## Finding the pressure that gives Ba2SnO4 (I4/mmm) a chosen basal-plane lattice thermal conductivity at 300 K

At what pressure does the basal-plane lattice thermal conductivity at 300 K of Ba2SnO4 (I4/mmm) come to 7.0 W/(m K), give or take 0.1 W/(m K)? This search answers the question with PET-MAD-S 1.6 calculations run in UPET. Runs are available at 0, 1.5, 3 and 4.5 GPa and at no other settings.

We begin at 1.5 GPa and obtain 7.7 W/(m K). This is too high. With a single run we cannot tell which direction to move, so a second run is made at 4.5 GPa. It gives 8.8 W/(m K). From the last two results, a linear estimate places the target at roughly -0.4 GPa. The run at 0 GPa, the nearest available setting, yields 7.0 W/(m K). This is within the tolerance, so the search is complete.

For reference, the runs are listed below in the order in which they were made.

\begin{tabular}{lr}
\hline
pressure (GPa) & basal-plane lattice thermal conductivity at 300 K (W/(m K)) \\
\hline
1.5 & 7.7 \\
4.5 & 8.8 \\
0 & 7.0 \\
\hline
\end{tabular}